# Finding the biaxial strain in the (0001) plane at which Sc2CO (R-3m) reaches a target volume per atom

Target: a volume per atom of 12.05 Å³ ± 0.03 Å³ for Sc2CO (R-3m). Runs with MACE-MPA-0 in MACE 0.3.16 vary the biaxial strain in the (0001) plane until the target is met. Runs are possible only at -0.8, 0, +0.8 and +1.6 %.

At 0 %, the first result is 12.11 Å³. The current result is too high. It is known that stretching a crystal usually gives it more volume. This points to -0.8 %, which gives 11.98 Å³. -0.8 % and 0 % sit next to each other in the list of settings. Their results enclose 12.05 Å³, but each misses it by more than the tolerance. The search stops here with 0 % as the closest, at 12.11 Å³. A straight line between the two points crosses the target near -0.37 %.